This search asks which share of Ga replaced by In gives GaCuO2 (R-3m) a volume per atom of 11.8 Å³, to within 0.1 Å³. Each step is a PET-OMAD-S calculation in UPET. Each candidate setting must come from this list: 0, 33.3, 66.7 and 100 %.

The search opens at 0 % with a result of 10.9 Å³. No setting lies past the first one, and that first run gives a value that is too low. The search therefore turns to the remaining side and tries 33.3 %, which produces 11.8 Å³. That is within the tolerance, so the search stops here.